Search over biaxial strain in the (001) plane for the wanted density of states near the Fermi level of Fe2Co2N (P4/mmm)

For Fe2Co2N (P4/mmm), we are looking for the biaxial strain in the (001) plane that gives a density of states near the Fermi level of 1.135 states/eV per atom within 0.005 states/eV per atom. Each run is an LDA calculation in VASP. For the geometry, we relied on structures relaxed earlier with PBE. The available settings are -1.6, -0.8, 0, +0.8 and +1.6 %, and nothing in between can be run.

The first run, at 0 %, gives 1.084 states/eV per atom. Since the value is too low and one run can't show the direction, we checked −1.6 % as well, which gives 1.135 states/eV per atom. This meets the target of 1.135 states/eV per atom within the tolerance, and the search is finished.